We have 11 crystals that contain titanium and want one with a density of 4.9 g/cm³, give or take 0.3 g/cm³. Each candidate gets its own PBE calculation in CP2K 2026.2.

We already know the mean atomic mass for all candidates. Here are the values.

\begin{tabular}{lrr}
\hline
candidate & structure & mean atomic mass (u) \\
\hline
TiAl2Pt3 & P-3m1 & 115 \\
TiInN2 & P4/nmm & 48 \\
ZrTiSe4 & P4/nbm & 76 \\
Ca2ZrTiO6 & I4/m & 32 \\
HfTi2NbSi4 & Pmmm & 60 \\
Ba2CaTi3O9 & Amm2 & 40 \\
Sr2TiSi2O8 & P4bm & 31 \\
Ti2RuMo & P2/m & 73 \\
TiNbMo2 & Heusler & 83 \\
YTi2NbO8 & I-4 & 34 \\
Ti2W2CN & Imm2 & 82 \\
\hline
\end{tabular}

In earlier results for crystals that contain titanium, candidates whose mean atomic mass is higher mostly have a density that is higher. This guides which one the search tries. The first candidate is Ca2ZrTiO6, and its density comes out at 4.2 g/cm³. To raise the value, we try Ba2CaTi3O9, with a mean atomic mass of 40 u, which is higher. It returns 5.1 g/cm³. The result meets the target of 4.9 g/cm³, so this crystal is the answer.